The task is to pick out, from 9 crystals of space group R3m, one with a Debye temperature of 263 K within 2 K. The candidates are calculated singly with r2SCAN in the unnamed code. We already have the mean nearest-neighbour distance for all candidates from earlier work, as follows.

```
candidate  mean nearest-neighbour distance (Å)
Mg2TeSe                                 2.6340
RbClO3                                  1.8079
ZnSiN2                                  1.7735
ZnCdO2                                  2.0152
MgGaInSe4                               2.5237
Ge4TeSe3                                2.6417
Sn4TeSeS6                               2.6233
Zn2TeSe                                 2.5037
AlCdBiTe                                2.7353
```

For crystals of space group R3m, past results suggest that a lower Debye temperature usually comes with a larger mean nearest-neighbour distance. We pick candidates with that in mind. The first candidate is ZnSiN2, and it gives 691 K. To bring the value down to the target, we chose a crystal with a larger mean nearest-neighbour distance, namely AlCdBiTe at 2.7353 Å. The result is 189 K. The straight line through the last two results reaches the target at a mean nearest-neighbour distance of about 2.5935 Å, so Sn4TeSeS6, with 2.6233 Å, is next. It comes out at 263 K. This crystal meets the target of 263 K, which completes the search.